Crystals that contain silicon with a target minimum direct gap: a computational search

The aim is to find, among 11 crystals that contain silicon, a crystal whose minimum direct gap equals 4.24 eV to within 0.20 eV. Candidates are evaluated successively by r2SCANh calculations with VASP 6.6.1. The crystal structures entering these calculations had been optimized with PBEsol. The mean atomic mass of each candidate, already known, is listed below.

| candidate | mean atomic mass (u) |
|---|---|
| SiO2 (P6_3/mmc) | 20.0 |
| Si2N2O (Cmc2_1) | 20.0 |
| Si2Ge (Imm2) | 42.9 |
| ZrSi2O6 (C2) | 27.0 |
| TiSiO4 (F-43m) | 23.3 |
| ScTaSi2O8 (I-4m2) | 34.2 |
| Si2CO6 (C222) | 18.2 |
| HfSiC2 (R3m) | 57.6 |
| TiSi2O6 (C2) | 22.2 |
| HfSiO4 (P-42_1m) | 45.1 |
| SiO2 (Fd-3m) | 20.0 |

Earlier results for crystals that contain silicon show that those with a higher mean atomic mass mostly have a smaller minimum direct gap. This tendency guides the choice of candidates. We begin with SiO2 (Fd-3m), for which the minimum direct gap comes out as 6.85 eV. With the result too high, ScTaSi2O8 is selected for its higher mean atomic mass (34.2 u). Its calculated value is 5.35 eV. A linear estimate from the two most recent results suggests a mean atomic mass of approximately 44.7 u. The nearest remaining candidate is HfSiO4, with 45.1 u, which yields 4.64 eV. The value lies above the target. The next candidate, HfSiC2, has a higher mean atomic mass of 57.6 u and gives 2.11 eV. The search thus closes without a result. Within the framework of the guiding rule, the results indicate that the wanted crystal should have a mean atomic mass from 45.1 u to 57.6 u, a range that contains none of the untried candidates. The closest result, obtained for HfSiO4, was 4.64 eV.